Target: a bulk modulus of 57.9 GPa, within 4.0 GPa, among 11 crystals that contain magnesium. Each candidate is calculated in turn with PBE+D3(BJ) in VASP.

The mean nearest-neighbour distance of each candidate is known from earlier calculations:

| candidate | structure | mean nearest-neighbour distance (Å) |
|---|---|---|
| MgZnI4 | P2/m | 2.86 |
| Li2MgO2 | P-3m1 | 1.95 |
| MgZnCl4 | P2/m | 2.48 |
| MgCd2Cl6 | P-31m | 2.55 |
| Mg2BrCl3 | Cm | 2.53 |
| MgSiN2 | R3m | 1.78 |
| Mg2AsBr | R3m | 2.55 |
| MgS | zinc blende | 2.43 |
| CaMg2Cl6 | C2/m | 2.52 |
| Mg2BrCl3 | P3m1 | 2.53 |
| Mg2SbBr | R3m | 2.72 |

Among crystals that contain magnesium, a larger mean nearest-neighbour distance has mostly gone with a lower bulk modulus in earlier results. The search uses this as a guide.

We start with Mg2BrCl3 (Cm), which gives 21.2 GPa.

This is too low, so a crystal with a smaller mean nearest-neighbour distance is next: MgZnCl4, at 2.48 Å. It gives 23.6 GPa.

The result is too low. Next is MgS, whose mean nearest-neighbour distance is smaller (2.43 Å), giving 60.5 GPa.

The result meets the target of 57.9 GPa within tolerance, and the search ends with this crystal after three runs.